Goal for TiMo3S8 (P-6m2): find the biaxial strain in the (0001) plane at which its density reaches 4.544 g/cm³, within 0.010 g/cm³. We calculate this with rev-vdW-DF2 in CP2K 2026.2. The available settings are limited to -3, -2, -1 and 0 %, and the answer must be sought among these.

The first run, at 0 %, gives 4.479 g/cm³. −2 % is the next setting to try, since the current value is too low and stretching a crystal usually lowers its density. It comes out at 4.623 g/cm³. Going by a linear estimate, about −0.9 %. The nearest setting is −1 %, giving 4.550 g/cm³. Close enough to 4.544 g/cm³, so we're done.